## Lattice parameter b of PtWSe4 (P2/m) as a function of pressure

For PtWSe4 (P2/m), the pressure is varied until the lattice parameter b reaches 3.55 Å, within 0.01 Å. Each value comes from optB88-vdW in SIESTA 5.4.2. Runs are only possible at the settings 0, 1, 2 and 4 GPa.

Starting at 0 GPa, the result is 3.60 Å. The value so far is too high. Since pressure usually shortens the lattice parameters, the next setting is 1 GPa, which gives 3.59 Å. A straight line through the last two runs reaches the target at about 5.0 GPa. The nearest available setting is 4 GPa, which gives 3.55 Å. This matches the target of 3.55 Å within tolerance. The search stops after three runs.